Our goal is a crystal with a maximum gap near the Fermi level of 0.832 eV, within 0.080 eV, among 13 point defects in crystals that contain titanium. With PBE in GPAW 26.7.0, we calculate one candidate at a time until we find one.

Earlier calculations already give the distance to the site's neighbours for each candidate, as listed in the following table.

\begin{tabular}{lrrr}
\hline
candidate & crystal structure & defect & mean distance to neighbours (Å) \\
\hline
BaTiO3 & P4mm & F-doped, −2.4\% biaxial strain in the (001) plane, cell of 30 atoms & 2.3426 \\
Ti2Pt2SiGe & R3m & Zr-doped, −0.8\% biaxial strain in the (0001) plane, cell of 24 atoms & 2.8540 \\
TiPtGe & half-Heusler & Ni-doped, cell of 24 atoms & 2.4988 \\
SrTi2PbO6 & P4mm & 12.5\% Ta & 1.9776 \\
NaTiCu3Se4 & P-43m & Cd-doped, cell of 36 atoms & 2.7055 \\
TiSiC2 & P6\_3mc & 25\% Sb & 2.1494 \\
ZrTiPb2O6 & Pmm2 & 8.33\% N & 2.1393 \\
TiO2 & Pnma & V-doped, cell of 24 atoms & 1.8786 \\
ZrTiO4 & Pmn2\_1 & Nb-doped, cell of 24 atoms & 1.9499 \\
Sr2TiSnO6 & I4/m & Nb-doped, cell of 40 atoms & 1.9937 \\
Ti2Si3C5 & P3m1 & V-doped, cell of 30 atoms & 1.9308 \\
TiSiO4 & Cmmm & 12.5\% F & 2.0900 \\
BaSrTi2O6 & R3m & 16.7\% F & 2.1898 \\
\hline
\end{tabular}

We can guide the search with a trend seen in earlier results for point defects in crystals that contain titanium: where the distance to the site's neighbours is larger, the maximum gap near the Fermi level is mostly smaller.

1. The first candidate is SrTi2PbO6 with 12.5% Ta, and the calculation gives 1.838 eV.
2. Because the value is above the target, we look for a larger distance to the site's neighbours and take F-doped BaTiO3 (2.3426 Å). Its result is 1.942 eV.
3. The result for F-doped BaTiO3 moved away from the target, against the rule of thumb, so the distance to the site's neighbours is not all that counts. We continue the search. Since we are above the target, the next candidate should have a larger distance to the site's neighbours. We choose Cd-doped NaTiCu3Se4, whose distance to the site's neighbours is 2.7055 Å, and get 0.729 eV.
4. Since we are below the target, the next candidate should have a smaller distance to the site's neighbours. We choose Ni-doped TiPtGe, whose distance to the site's neighbours is 2.4988 Å, and get 0.884 eV.

With this result the search is over, because this crystal is the one being sought.